Let's find a crystal among 10 crystals that contain bismuth whose Young's modulus is 160.8 GPa, within 2.0 GPa. We run UPET 0.3.1 with PET-MAD-S 1.6+D3(BJ) on one candidate at a time. Here is the mean nearest-neighbour distance for each candidate, known from earlier calculations:

```
candidate            mean nearest-neighbour distance (Å)
Bi2Sb2TeSe3S2 (Pm)                                2.7883
ScBi2SbTe6 (Cm)                                   2.9695
Tl2Pt4Bi3I3 (Cm)                                  2.7478
GeSnBi4Se8 (Cm)                                   2.8183
Bi2Te3 (R-3m)                                     3.0949
Li2InBiS4 (C2/m)                                  2.6322
Bi4Te5Se (R3m)                                    3.0530
LiMoBiO6 (Imma)                                   1.9975
Bi2Sb2Te3Se3 (C2/m)                               2.8926
Sc2InBiTe6 (Pm)                                   2.9038
```

Earlier results give a useful rule for crystals that contain bismuth: where the mean nearest-neighbour distance is larger, the Young's modulus is mostly lower. We let this guide the choice.

We begin with Bi4Te5Se. The calculation gives 41.4 GPa. As the result falls short of the target, LiMoBiO6, with a smaller mean nearest-neighbour distance of 1.9975 Å, is calculated next and gives 160.7 GPa. That matches the target of 160.8 GPa, and we can stop after two runs.